For V2WO8 (Cmm2), the biaxial strain in the (001) plane is sought at which the band gap equals 1.41 eV within a tolerance of 0.01 eV. The calculations use LAK in VASP. The geometries on which these values rest were obtained by relaxation with r2SCAN. At settings other than -1, -0.5, 0, +0.5 and +1 %, no runs could be done.

The search begins at 0 %, where the result is 1.35 eV. As the value is too low and its dependence on the setting is not yet known, a second calculation is performed at -1 %. It yields 1.47 eV. A straight line through the last two runs reaches the target at about -0.50 %. The nearest available setting is -0.5 %, which gives 1.41 eV. The result therefore agrees with the target of 1.41 eV within the tolerance, and no further run is needed.